Search of crystals that contain zinc for a wanted elastic constant C12

Which of these 10 crystals that contain zinc has an elastic constant C12 of 73.43 GPa, give or take 3.00 GPa? One candidate at a time, PBEsol calculations in VASP answer that. The table below lists the volume per atom of each candidate, as known from earlier calculations.

```
candidate          volume per atom (Å³)
Zn3Pd (P-6m2)                     14.16
Zn3Te2S (P3m1)                    24.96
Zn2CdO3 (I-4m2)                   13.18
Zn2PBr (P-6m2)                    21.54
ZnF2 (rutile)                     11.66
ZnHg2Te3 (I-4m2)                  32.27
HfZnN2 (I4_1/amd)                 11.12
Mg4ZnHgAs4 (P3m1)                 20.63
Zn3Cd2Se2S3 (R3m)                 22.62
MgZnO2 (R3m)                      11.86
```

Going by earlier results for crystals that contain zinc, those with a larger volume per atom mostly have a lower elastic constant C12. This guides which one to try. First up is Zn3Te2S, which gives 37.52 GPa. Since the result is below the target, I picked Mg4ZnHgAs4, with a smaller volume per atom of 20.63 Å³, and got 49.37 GPa. Drawing a straight line through the last two points, the target sits near a volume per atom of 11.84 Å³. The closest remaining candidate is MgZnO2 at 11.86 Å³, which gives 104.46 GPa. Too high. Moving to a larger volume per atom, the next candidate is Zn3Pd at 14.16 Å³, giving 90.16 GPa. Unfortunately the search came up empty. What I have so far, combined with the rule used to pick candidates, says the wanted volume per atom lies between 14.16 Å³ and 20.63 Å³. None of the untried candidates falls in that range. Closest was Zn3Pd, at 90.16 GPa.